## Finding the biaxial strain in the (110) plane that gives V3Co (Pm-3n) the strain normal to the plane I want

Which biaxial strain in the (110) plane brings the strain normal to the plane of V3Co (Pm-3n) to 1.852 %, within 0.200 %, can be answered with HISS calculations in the unnamed code, and that is what was done here. We can run the calculation at -2, -1, +1 and +2 % and at no other setting.

The first run, at +2 %, gives -1.727 %. Because a crystal that is stretched in a plane usually gets thinner across it, a result that is too low points toward +1 %. Running that setting gives -0.865 %. Drawing a straight line through the two most recent points puts the target near -2.2 %, so the next run is at -2 %, the closest setting available, and it yields 1.764 %. That is within the tolerance of the target, so the search stops here.